This search looks for a crystal among 13 crystals of 5 elements whose volume per atom comes to 32.376 Å³, to within 0.600 Å³. Each is calculated in turn with SevenNet-l3i5 in SevenNet.

Available beforehand: mean atomic mass for every candidate.

```
candidate,mean atomic mass (u)
AlInHgSe2O2 (C2),76.05
Ca6Ti2ZnCoO12 (R32),29.66
ZnCd2Hg3Te3Se3 (Cm),125.97
Al2GaInSb2As2 (Pm),78.98
Sr2Ti2Sb2OF2 (I4/mmm),63.17
ZnBe2CdTeSe3 (Pmm2),70.04
Zn2Al2GaInO8 (C2/m),35.52
KNaTaNbO6 (R3),43.19
ZrNbSnPbO6 (Imm2),60.60
Ba2Ti4SnPbO12 (Amm2),49.20
Sc2Zn2AlInO8 (Cm),35.03
BaSrHfNbO6 (F-43m),59.23
Sc3ZrHf4Si4Ge4 (Cm),83.93
```

Earlier results for crystals of 5 elements show that a higher mean atomic mass mostly comes with a larger volume per atom. This guides the choice of candidate.

Starting point Sc2Zn2AlInO8, result 12.321 Å³.

Result too low. Next candidate ZnCd2Hg3Te3Se3, mean atomic mass 125.97 u, higher than before. Result 32.327 Å³.

That matches the target of 32.376 Å³, so this crystal is the answer. Search closed after two runs.